I looked for the strain along [001] under uniaxial stress at which the volume per atom of NaLiV2Se4 (P2/m) hits 19.17 Å³ (tolerance 0.01 Å³), using PBEsol in GPAW. Runs are only available at -0.75, 0, +0.75 and +1.5 %.

At +0.75 % the result is 19.30 Å³. Stretching a crystal usually gives it more volume. With the current value too high, that points to 0 %, and the run there gives 19.23 Å³. A straight line through the last two runs reaches the target at about -0.64 %. The nearest available setting is -0.75 %, which gives 19.16 Å³. Close enough to 19.17 Å³, so that ends the search after three runs.